At which biaxial strain in the (010) plane does the strain normal to the plane of CO2 (Ima2) reach -2.790 %, within 0.300 %? PBE+D3(BJ) calculations in SIESTA answer this. Runs are possible at -2, -1, +1 and +2 %, and at no other setting.

We begin with -1 %. The result is 1.489 %. We know that a crystal that is stretched in a plane usually gets thinner across it. With the current value too high, this points to +1 %, which yields -1.476 %.

Through the last two results, a straight line hits the target near +1.9 %. At +2 %, the nearest setting we can use, we get -2.912 %. This matches the target -2.790 % within the tolerance, so no further run is needed. The search uses three runs.